Goal: find the biaxial strain in its plane at which the minimum direct gap of ZnCd2Cl6 (single layer) is 5.042 eV, give or take 0.006 eV. The calculations are done with r2SCAN+D3(BJ) in GPAW. The structures used here come from an earlier relaxation with LDA. The available settings are 0, +1.2, +2.4 and +3.6 %, and no others can be run.

At +1.2 %, the first calculation gives 5.008 eV. The value is too low, but one run does not show the direction. We try 0 % next and get 5.040 eV. That meets the target: at 0 % we get 5.040 eV, close enough to 5.042 eV. It took two runs in total.